**Finding a crystal with a target density among crystals of space group Pmm2**

The question is which of 12 crystals of space group Pmm2 has a density of 6.779 g/cm³, within 0.200 g/cm³. The density was calculated for one candidate at a time, with MACE-MPA-0 in MACE 0.3.16.

The mean atomic mass is already known for all candidates:

| candidate | mean atomic mass (u) |
|---|---|
| ScGeBiTe2Se2 | 105.7 |
| Zr2TiVSi4 | 49.2 |
| Zr2TiWSi4 | 65.8 |
| AlGaIn2P4 | 56.3 |
| Al3BAs2P2 | 37.9 |
| Ba2Hf4SnPbO12 | 75.3 |
| MgCd2SnO4 | 54.0 |
| Al8Co3Cu3Pt2 | 60.8 |
| Ga6Bi5Sb | 132.1 |
| Al2In2SbAs2P | 73.3 |
| Co3Rh | 69.9 |
| ZrTiPb2O6 | 64.9 |

Among crystals of space group Pmm2, a higher mean atomic mass has generally gone together with a higher density in earlier results. The selection here is guided accordingly.

The calculation for Co3Rh, the first candidate, gives 9.743 g/cm³.

Since the result is above the target, I chose a crystal with a lower mean atomic mass, namely Al3BAs2P2 (37.9 u), which gave 3.203 g/cm³.

Draw a straight line through the last two points. It reaches the target at a mean atomic mass of roughly 55.4 u. AlGaIn2P4, at 56.3 u, is the closest match left. It gives 3.953 g/cm³.

Too low, so Zr2TiWSi4 was next, as its mean atomic mass of 65.8 u is higher. The result was 6.629 g/cm³.

The result agrees with 6.779 g/cm³, which identifies this crystal as the one sought.